The in-plane stress of CuScO2 (P6_3/mmc) as a function of biaxial strain in the (10-10) plane

Using r2SCAN in the unnamed code, we looked for the biaxial strain in the (10-10) plane at which the in-plane stress of CuScO2 (P6_3/mmc) comes to −4.42 GPa, allowing a deviation of 0.80 GPa. Calculations are available only at -2.4, -1.2, +1.2 and +2.4 %, so the answer is limited to these settings.

Starting at +2.4 %, we obtain 7.59 GPa. So far the result is too high. Because more stretching needs more tensile stress, the search continued with +1.2 % and obtained 3.96 GPa. From a straight line through the two latest points, the target should lie at about −1.6 %. The closest setting, −1.2 %, gives −4.30 GPa. The result falls within the tolerance, so no further runs are needed. In total the search took three runs.

All of these runs are collected in the following table in the order in which they were carried out.

\begin{tabular}{lr}
\hline
strain (\%) & in-plane stress (GPa) \\
\hline
2.4 & 7.59 \\
1.2 & 3.96 \\
-1.2 & -4.30 \\
\hline
\end{tabular}